# Looking through films with (11-20) faces for the right ionisation energy

Which of these 14 films with (11-20) faces has an ionisation energy of 6.22 eV, within 0.10 eV? I calculated the ionisation energy one candidate at a time with HSE06@PBE in GPAW 26.7.0. The geometries used here were relaxed with LDA first. We already have the band gap for all candidates from earlier calculations:

| candidate | crystal structure | film | band gap (eV) |
|---|---|---|---|
| ZnCdSe2(11-20) | R3m | 6.1 Å | 2.6 |
| CaHfO2F2(11-20) | R3m | 5.5 Å | 6.1 |
| Pb2SeS(11-20) | R3m | 4.2 Å | 2.2 |
| MgZnSe2(11-20) | R3m | 6.1 Å | 3.3 |
| Ga2AsP(11-20) | R3m | 3.9 Å | 2.4 |
| Al2CO(11-20) | P-6m2 | 8.6 Å | 3.4 |
| Zn4SeS3(11-20) | P3m1 | 9.5 Å | 3.6 |
| Li2NbBiO6(11-20) | R-3 | 10.3 Å | 2.5 |
| GaAlSb2(11-20) | R3m | 8.6 Å | 1.1 |
| Li3Sb(11-20) | P6_3/mmc | 9.1 Å | 1.2 |
| GaBP2(11-20) | R3m | 7.0 Å | 1.4 |
| Na2BrCl(11-20) | R-3m | 8.0 Å | 5.2 |
| GaAlP2(11-20) | P3m1 | 5.7 Å | 1.9 |
| NaCNO(11-20) | R3m | 5.2 Å | 5.7 |

Past results on films with (11-20) faces point one way. A larger band gap usually comes with a higher ionisation energy, and that helps decide what to try.

I started with Li3Sb(11-20), which gives an ionisation energy of 4.31 eV.

Too low. Going to a larger band gap, I picked Zn4SeS3(11-20) (3.6 eV), which gives 6.61 eV.

A linear estimate from the two most recent results suggests a band gap of approximately 3.2 eV. The nearest remaining candidate is MgZnSe2(11-20), with 3.3 eV, which yields 6.43 eV.

Too high. Going to a smaller band gap, I picked ZnCdSe2(11-20) (2.6 eV), which gives 6.20 eV.

This result fits, so this crystal is the answer and the search ends.